# Searching crystals of space group I4_1/amd for a chosen maximum zone-centre phonon frequency without LO shift

Among 13 crystals of space group I4_1/amd, we search for one with a maximum zone-centre phonon frequency without LO shift of 346.20 cm⁻¹, within 30.00 cm⁻¹, calculating each candidate in turn with PBEsol in VASP. Earlier calculations already give the volume per atom of each candidate, listed below.

```
candidate	volume per atom (Å³)
AlSb	22.4
SrSi2	22.1
CeO2	17.7
CsReS4	32.6
HfO2	13.8
ScAsO4	11.6
LiScO2	10.0
Li3InN2	11.5
CaZnO2	11.7
ZrSiO4	10.9
Pb	31.1
SnSiO4	10.7
LuVSe4	25.9
```

In earlier results for crystals of space group I4_1/amd, candidates whose volume per atom is larger mostly have a maximum zone-centre phonon frequency without LO shift that is lower. This guides which one the search tries. The first candidate is SnSiO4, and its maximum zone-centre phonon frequency without LO shift comes out at 983.15 cm⁻¹. Too high. We turn to Pb, whose volume per atom is larger at 31.1 Å³, and obtain 89.12 cm⁻¹. A linear estimate from the last two results points to a volume per atom near 25.2 Å³. The closest candidate left is LuVSe4, at 25.9 Å³, which yields 394.07 cm⁻¹. After three runs, the search ends without a match. The results so far and the rule that guides the search put the volume per atom of the wanted crystal between 25.9 Å³ and 31.1 Å³, yet none of the untried candidates falls in that range. The closest result belongs to LuVSe4, at 394.07 cm⁻¹.